This entry searches 14 crystals of space group P4/mmm for a formation energy of -0.64 eV/atom, allowing a deviation of 0.03 eV/atom. Each candidate is calculated separately with PBEsol in the unnamed plane-wave code.

Listed below is the mean nearest-neighbour distance of each candidate, as found in earlier calculations.

```json
[
  {"candidate": "Al2CoNi", "mean nearest-neighbour distance (Å)": 2.465},
  {"candidate": "Pb2BiPO6", "mean nearest-neighbour distance (Å)": 2.079},
  {"candidate": "Ba2NbInO6", "mean nearest-neighbour distance (Å)": 2.174},
  {"candidate": "AlCuPd2", "mean nearest-neighbour distance (Å)": 2.620},
  {"candidate": "NbMo3N4", "mean nearest-neighbour distance (Å)": 2.140},
  {"candidate": "Al5RhMo2", "mean nearest-neighbour distance (Å)": 2.691},
  {"candidate": "TiWCN", "mean nearest-neighbour distance (Å)": 2.132},
  {"candidate": "Mn4Co3Ni", "mean nearest-neighbour distance (Å)": 2.444},
  {"candidate": "Ti2AlRu3", "mean nearest-neighbour distance (Å)": 2.608},
  {"candidate": "CaCdAsH", "mean nearest-neighbour distance (Å)": 2.432},
  {"candidate": "TaAl6W", "mean nearest-neighbour distance (Å)": 2.701},
  {"candidate": "Ta2RuW", "mean nearest-neighbour distance (Å)": 2.748},
  {"candidate": "ZrZn2Ge", "mean nearest-neighbour distance (Å)": 2.777},
  {"candidate": "Zn3SnO4", "mean nearest-neighbour distance (Å)": 2.074}
]
```

The selection is guided by a trend found earlier for crystals of space group P4/mmm: those with a larger mean nearest-neighbour distance tend to have a higher formation energy.

Al5RhMo2 is calculated first and gives -0.23 eV/atom.

A smaller mean nearest-neighbour distance is called for, as the last value was too high. For Al2CoNi, with a mean nearest-neighbour distance of 2.465 Å, the calculation gives -0.63 eV/atom.

Its value lies within the tolerance, and this crystal is accordingly the one that was sought. The search required two runs.